The question addressed here is which biaxial strain in its plane brings the minimum direct gap of LiBiCl4 (single layer) to 3.16 eV, to within 0.01 eV, and it is answered by a series of PBE calculations with GPAW. Runs are available at -1.5, -0.75, 0, +0.75 and +1.5 % and at no other setting.

We begin at +1.5 %, where the calculation yields 3.05 eV.

The extreme setting used in the first run produced a value that was too low, which leaves only one side of the range open. The run with 0 % follows and gives 3.12 eV.

A linear estimate based on the two latest runs puts the target near −0.86 %. Running at −0.75 %, the nearest available setting, we obtain 3.16 eV.

The target of 3.16 eV is thus met within the tolerance, which concludes the search.